## Which of the crystals of space group P4/nmm has the wanted effective electron mass

Calculations with PBE, run in VASP, are used here to find which of 13 crystals of space group P4/nmm has an effective electron mass of 0.38 mₑ, within a tolerance of 0.02 mₑ, testing one candidate at a time.

For each of the candidates, the band gap is known from previous calculations:

| candidate | band gap (eV) |
|---|---|
| BaCaLuAsO6 | 3.1 |
| SrHBr | 3.8 |
| YClO | 5.1 |
| RbKSeBr6 | 1.7 |
| LiBeBi | 0.4 |
| BaZnPF | 0.4 |
| Zn3SiO5 | 1.7 |
| BiHS | 0.4 |
| CaClF | 5.7 |
| BaClF | 5.4 |
| BaZnNF | 1.6 |
| SrAgHSe | 1.1 |
| CsRbHgPdI6 | 1.0 |

Previous results for crystals of space group P4/nmm point to a pattern. Those with a larger band gap tend to have a larger effective electron mass, and this pattern steers the search.

Starting with BaZnNF, we find an effective electron mass of 0.31 mₑ. To bring the value up toward the target, we take BaCaLuAsO6, with a larger band gap of 3.1 eV. Its result is 0.39 mₑ. The value now falls within the accepted range around the target, so this is the crystal the search was after.